The task is to find, among 9 films with (100) faces that contain fluorine, a crystal whose electron affinity is 3.6 eV to within 0.1 eV. Each candidate is calculated separately using GPAW 26.7.0 with PBEsol.

For each candidate, the mean nearest-neighbour distance from earlier calculations is listed below.

```
candidate	crystal structure	film	mean nearest-neighbour distance (Å)
BaIF(100)	P4/nmm	6.9 Å	2.8878
AlFeF5(100)	Immm	9.0 Å	1.8193
SrBrF(100)	P4/nmm	4.2 Å	2.6240
Sr2Zn2AsPF2(100)	–	8 Å, P at the surface	2.3909
SrCdSbF(100)	P4/nmm	4.4 Å	2.5659
BaClF(100)	P4/nmm	10.9 Å	2.7481
PbClF(100)	P4/nmm	8.1 Å	2.5092
BaCdPF(100)	P4/nmm	4.3 Å	2.5294
PtF4(100)	Fdd2	13.9 Å	1.9037
```

To choose the next candidate, I relied on earlier results for films with (100) faces that contain fluorine: in these, a larger mean nearest-neighbour distance mostly comes with a smaller electron affinity.

1. I started with SrBrF(100). Its electron affinity comes out as 2.2 eV.
2. The value is too low. So the next pick is Sr2Zn2AsPF2(100), whose mean nearest-neighbour distance is smaller, at 2.3909 Å. It gives 2.5 eV.
3. The value is below the target. I therefore chose PtF4(100), with its smaller mean nearest-neighbour distance of 1.9037 Å, and got 7.6 eV.

None of my three runs produced the crystal I was after. The results and the search rule place its mean nearest-neighbour distance between 1.9037 Å and 2.3909 Å, and no untried candidate on my list has a value there. The closest was Sr2Zn2AsPF2(100), with 2.5 eV.